### Finding the share of Cd replaced by Zn at which Cd5SeS4 (Imm2) reaches a set mean nearest-neighbour distance

Question: at which share of Cd replaced by Zn does the mean nearest-neighbour distance of Cd5SeS4 (Imm2) reach 2.55 Å, within 0.01 Å? I answer it with PET-MAD-S 1.6 calculations in UPET 0.3.1. Runs are possible at 0, 20, 60, 80 and 100 % only, so I have to work with those points.

Starting point: 60 %, giving 2.39 Å.

The value is below the target, but one point is not enough to know which way to go. At 0 % I get 2.55 Å. This is close enough to 2.55 Å, and the search ends.